Which of the crystals of four elements reaches a given mean nearest-neighbour distance

Which of 11 crystals of four elements has a mean nearest-neighbour distance of 2.7486 Å, within 0.0300 Å? This is answered by calculating the mean nearest-neighbour distance of one candidate at a time, with PBE in VASP. Below, the candidates are listed with their mean atomic mass, which did not need to be calculated for the search.

```
candidate           mean atomic mass (u)
MgHg2Te2Se (Imm2)                  126.6
Zr2HfTiSe8 (C222)                   86.7
GaBSbP (R3m)                        58.3
ScAlIn2O6 (P4/mmm)                  39.8
K2TaNbO6 (R3m)                      44.8
HfTa2Nb2C5 (Imm2)                   78.6
Gd2MnAlO6 (R-3)                     49.2
NaSnHBr2 (P4/mmm)                   60.5
Hf2CrMoN4 (P4mm)                    70.1
Ta3Nb3C5N (Pm)                      74.6
ZrHf2TiN4 (Pmm2)                    69.0
```

Earlier results for crystals of four elements show that those with a higher mean atomic mass mostly have a larger mean nearest-neighbour distance. This guides the choice of candidates. The search starts with ScAlIn2O6, whose mean nearest-neighbour distance turns out to be 2.0528 Å. Too low, so the next choice is Zr2HfTiSe8, whose mean atomic mass is higher (86.7 u). The result is 2.6095 Å. That is below the target. The next candidate therefore has a higher mean atomic mass: MgHg2Te2Se, at 126.6 u, which gives 2.7581 Å. It matches the target of 2.7486 Å, so the search ends here.